Matching a wanted minimum direct gap within crystals of four elements

Which of 13 crystals of four elements has a minimum direct gap of 0.6 eV, within 0.1 eV? We calculate the minimum direct gap one candidate at a time with HSEsol in VASP. All structures had previously been relaxed with PBE, a different method from the one used for the properties.

The following table collects the mean atomic mass, which is known in advance for all candidates.

```
candidate            mean atomic mass (u)
YSc2InN4 (I-4m2)                     43.7
Ca2ZrSnO6 (P4/mmm)                   38.6
K2Au2GeSe4 (Fddd)                    95.6
GaInSbAs (R3m)                       95.3
ZnCd4TeSe4 (R3m)                     95.9
ScTaPb2O6 (Amm2)                     73.6
ZrGeSn2O8 (Pmm2)                     44.1
Ga4SbAsP2 (Cm)                       67.2
SrTi2PbO6 (Pmm2)                     48.7
AlInCu2O4 (P-3m1)                    41.6
Sr3HfTi2O9 (P4/mmm)                  45.4
Ba2TiSnO6 (Amm2)                     53.7
Ge5Te3SeS (Cm)                       85.7
```

The choice of candidates was guided by earlier results for crystals of four elements, in which a higher mean atomic mass mostly came with a smaller minimum direct gap.

The first candidate is ZrGeSn2O8, whose minimum direct gap comes out as 2.0 eV. The value exceeds the target, so the next candidate has a higher mean atomic mass. This is Ga4SbAsP2, with 67.2 u, and it gives 0.8 eV. From the last two results, a linear estimate suggests a mean atomic mass of about 71.1 u. Among the remaining crystals, ScTaPb2O6 (73.6 u) lies nearest and gives 3.9 eV. Against the rule of thumb, the step to ScTaPb2O6 moved the result away from the target. The mean atomic mass is therefore not all that matters, and we carry on. Since the result lies above the target, we turn to a crystal with a higher mean atomic mass, namely ZnCd4TeSe4 (95.9 u), which yields 0.6 eV. Since this result lies within the tolerance, the crystal is the one sought, and no further candidates were needed.